Question: which pressure gives InAs (zinc blende) a shortest interatomic distance of 2.598 Å, to within 0.005 Å? Runs with the unnamed code at the LDA level settle it. The calculations are limited to -2, -1, 0, 0.9, 2.1, 4.5, 9, 15, 22.5 and 30 GPa.

The first run, at 15 GPa, gives 2.467 Å. 0 GPa is run next, because the value is too low and pressure usually brings the atoms closer together. It gives 2.609 Å. A linear estimate from the last two runs puts the target at about 1.16 GPa, so we run the closest setting, 0.9 GPa, and get 2.597 Å. That matches 2.598 Å within tolerance, so the search stops here, after three runs.